Goal: among 15 crystals that contain phosphorus, find one with a maximum zone-centre phonon frequency without LO shift of 347.59 cm⁻¹ (tolerance 20.00 cm⁻¹). Each candidate is calculated separately in CP2K at the LDA level.

From previous calculations, the bulk modulus of each candidate is listed below.

```
candidate    structure  bulk modulus (GPa)
Al4PN3           P-43m               157.3
Al2InAsP2        I-4m2                77.9
SnP2            P2_1/m                36.2
ZrPCl             P3m1                36.1
Al2InSbP2        I-4m2                70.2
Al2InP2N         I-4m2               101.0
AlIn2AsP2        I-4m2                72.4
PTeI              P3m1                32.0
Al3As2P           Imm2                79.0
Al4GaP5           Imm2                89.0
Cr3GaP           Pm-3m               117.3
B4SbAsP2          Pmm2               146.2
BP         zinc blende               172.8
GaIn2As2P           Cm                66.5
AlInP2           P-4m2                79.7
```

Earlier results for crystals that contain phosphorus show that those with a higher bulk modulus mostly have a higher maximum zone-centre phonon frequency without LO shift. This guides the choice.

Run 1 is Al4PN3. Result: 580.93 cm⁻¹. To bring the value down, AlInP2 is chosen (bulk modulus 79.7 GPa, lower). Result: 421.03 cm⁻¹. The last two results, joined by a straight line, point to a bulk modulus of about 44.1 GPa. Taking SnP2, at 36.2 GPa, gives 457.74 cm⁻¹. SnP2 does not fit the trend and moves the value away from the target. The bulk modulus cannot be the whole story. Since the value is too high, a crystal with a lower bulk modulus is chosen next. This is PTeI, with 32.0 GPa, and it gives 317.55 cm⁻¹. To bring the value up, ZrPCl is chosen (bulk modulus 36.1 GPa, higher). Result: 366.04 cm⁻¹. It meets the target of 347.59 cm⁻¹. This is the crystal sought.